Biaxial strain in the (001) plane and the volume per atom of Sn3Pb3SeS5 (Cm)

For Sn3Pb3SeS5 (Cm), which biaxial strain in the (001) plane gives a volume per atom of 23.9 Å³ within 0.1 Å³? Calculations with LDA in CP2K 2026.2 decide. Restriction: the setting is limited to -4.5, -3, -1.5 and 0 %.

The first run is at 0 % and gives 24.3 Å³.

Result so far: too high. Known relation: stretching a crystal usually gives it more volume. Next setting accordingly: −1.5 %. Value: 23.9 Å³. The result lies within the tolerance around the target 23.9 Å³. The search stops after two runs.